Suppose we need a crystal with a formation energy of -2.00 eV/atom, within 0.10 eV/atom, from a set of 9 crystals of space group P4mm. Calculations with r2SCAN in GPAW 26.7.0 are done for one candidate after another.

We already know the mean atomic mass of every candidate, as the table below shows.

| candidate | mean atomic mass (u) |
|---|---|
| AlCoCuW | 83 |
| Ba3ZrTi2S9 | 59 |
| Ca4SnBi | 81 |
| LaYCu2Te2O2 | 80 |
| ZrTaZnPt | 133 |
| TaAlRhRu | 103 |
| Sr2ZrHfO6 | 54 |
| Ba3ZrTi2O9 | 50 |
| Ba3ZrTi2Se9 | 87 |

Earlier results help here. Among crystals of space group P4mm, those whose mean atomic mass is higher mostly have a formation energy that is higher, and this guides the choice.

The search opens with AlCoCuW, whose formation energy is 0.10 eV/atom.

Being above the target, this points to a lower mean atomic mass, so we try Ba3ZrTi2O9 at 50 u. It yields -3.43 eV/atom.

The last two results, taken along a straight line, point to a mean atomic mass of about 63 u. Among those left, Ba3ZrTi2S9 with 59 u is nearest, and it gives -1.98 eV/atom.

This is the crystal that was sought, so the search ends here.